The aim is a minimum direct gap of 1.372 eV for WTeO6 (Cmmm), within 0.030 eV, by changing the biaxial strain in the (100) plane. Each setting was calculated with r2SCAN, using VASP. Since the calculations can only be done at -1.6, -0.8, 0, +0.8 and +1.6 %, the question really comes down to which of these settings gets closest.

The first run, at 0 %, gives 1.696 eV. Too high so far. To see which way the value moves, a second run was made at +1.6 %, with the result 1.390 eV. This result is within the tolerance, which ends the search.